The target is a volume per atom of 33.6 Å³, with a tolerance of 0.9 Å³, among 14 crystals of space group R-3m. Each candidate is calculated separately with SevenNet-0+D3(BJ) in SevenNet.

For each candidate the mean atomic mass is already available, as listed here.

| candidate | mean atomic mass (u) |
|---|---|
| SnSiO4 | 35 |
| SrCa2Zr2Nb2O12 | 38 |
| Cs2CdS2O6 | 49 |
| HfIN | 106 |
| RbLuSe2 | 105 |
| ZrHfO4 | 56 |
| Zr3Hf2O10 | 53 |
| BaCaS2 | 60 |
| CdI2 | 122 |
| Rb2Sn2O3 | 65 |
| KNa4CuSb2 | 55 |
| Bi2Te3 | 160 |
| CdBr2 | 91 |
| Y4HfTi3O14 | 41 |

In earlier results for crystals of space group R-3m, the mean atomic mass and the volume per atom mostly rise together. A higher mean atomic mass therefore points to a larger volume per atom, and that guides the choice.

I started with CdBr2 and got a volume per atom of 29.2 Å³. Since the value falls short, a candidate with a higher mean atomic mass comes next. That is HfIN (106 u), which gives 20.2 Å³. HfIN broke the rule of thumb and moved the result away from the target, so more than the mean atomic mass is involved. The search continues. To bring the value up, the next candidate has a higher mean atomic mass: Bi2Te3 (160 u). The result is 33.5 Å³. That is within the tolerance, so this crystal is the one being looked for.